This search goes through 12 crystals of space group P4mm to find one with a maximum zone-centre phonon frequency without LO shift of 448 cm⁻¹, within 30 cm⁻¹. The maximum zone-centre phonon frequency without LO shift is calculated with MACE-MPA-0+D3(BJ) in MACE 0.3.16, one candidate at a time.

Here is the mean nearest-neighbour distance of every candidate, taken from earlier calculations:

```
candidate    mean nearest-neighbour distance (Å)
SrCaZr2O6                                   2.14
Bi2IBrO2                                    2.65
CdPbO2                                      2.27
SrCaHf2O6                                   2.14
ScAl2InN4                                   2.00
MgHfO3                                      2.01
Ag2ICl                                      2.71
Cu2Bi2SeSO2                                 2.36
Au2ICl                                      2.84
SrTi2PbO6                                   2.05
MgGeO3                                      1.86
Cu2ICl                                      2.46
```

Since earlier results for crystals of space group P4mm show that a larger mean nearest-neighbour distance mostly comes with a lower maximum zone-centre phonon frequency without LO shift, the mean nearest-neighbour distance gives us a hint about where to look. The first candidate is MgGeO3, and its maximum zone-centre phonon frequency without LO shift comes out as 729 cm⁻¹. Because the result is too high, we choose SrCaZr2O6, whose mean nearest-neighbour distance of 2.14 Å is larger. Its result is 781 cm⁻¹. Here SrCaZr2O6 breaks the rule of thumb, since its result lies further from the target. This shows that mean nearest-neighbour distance is not everything, so we keep searching. Because the result is too high, we choose Cu2ICl, whose mean nearest-neighbour distance of 2.46 Å is larger. Its result is 192 cm⁻¹. From the last two results, a linear estimate points to a mean nearest-neighbour distance of roughly 2.32 Å. We try Cu2Bi2SeSO2, whose mean nearest-neighbour distance of 2.36 Å is nearest, and obtain 416 cm⁻¹. A straight line through the last two results puts the target at a mean nearest-neighbour distance of about 2.35 Å. Among the crystals left, CdPbO2 comes nearest (2.27 Å), and it gives 453 cm⁻¹. Here we have found the crystal we wanted, after five runs.